At which biaxial strain in the (0001) plane does the mean nearest-neighbour distance of CaBe2CS (P3m1) reach 2.050 Å, within 0.001 Å? SevenNet-l3i5 calculations in SevenNet 0.13.0 answer this. Calculations are available only at 0, +1.2, +2.4 and +3.6 %.

Run one, at 0 %: 2.037 Å. So far the result is too low. Because stretching a crystal usually moves its atoms apart, the search moves to +2.4 %. The result there is 2.050 Å. This is within the tolerance, so the search ends.